We determine the biaxial strain in the (0001) plane at which the volume per atom of NbW3S8 (P-6m2) reaches 17.6 Å³ within 0.1 Å³, using PBE+D3(BJ) calculations in GPAW. Calculations are available only at the following settings: -1.5, 0, +1.5 and +3 %.

The first run, at +3 %, gives 18.6 Å³. The current value is too high. Since stretching a crystal usually gives it more volume, the next run uses 0 % and gives 17.6 Å³. This meets the target of 17.6 Å³ within tolerance, and the search stops.